### Search among crystals that contain zinc for a chosen band gap

Which of 11 crystals that contain zinc has a band gap of 1.7 eV, within 0.2 eV? The band gap is calculated for one candidate at a time with r2SCAN in Quantum ESPRESSO 7.5. The geometries used here come from an earlier relaxation with PBE.

The mean atomic mass is available for all candidates before the search. The list follows.

\begin{tabular}{lr}
\hline
candidate & mean atomic mass (u) \\
\hline
ZnHgS2 (P3m1) & 82.5 \\
Zn2Co3Ni3C2 (R-3m) & 50.8 \\
ZnAl (CsCl type) & 46.2 \\
ZnS (R3m) & 48.7 \\
Ca2ZnO3 (Immm) & 32.3 \\
ZnBeO2 (P3m1) & 26.6 \\
MgZnF4 (Cmmm) & 27.6 \\
ZnFeNi2 (Pmmm) & 59.7 \\
MgSc4ZnN4F4 (F-43m) & 28.7 \\
MgZn5O6 (P31m) & 37.3 \\
MgZn3F8 (Immm) & 31.0 \\
\hline
\end{tabular}

Within crystals that contain zinc, the band gap is mostly smaller where the mean atomic mass is higher. Earlier results show this trend. It guides which candidate comes next.

First candidate: MgZnF4, with a band gap of 5.8 eV. Too high. ZnFeNi2 is chosen next for its higher mean atomic mass of 59.7 u. The result is 0.0 eV. The last two points, joined by a straight line, reach the target near a mean atomic mass of 50.3 u. Zn2Co3Ni3C2 is the nearest candidate left (50.8 u). It gives 0.0 eV. The value falls short. Moving to a lower mean atomic mass, the next candidate is MgZn5O6 (37.3 u). It gives 1.6 eV. This crystal is the one sought. The search ends.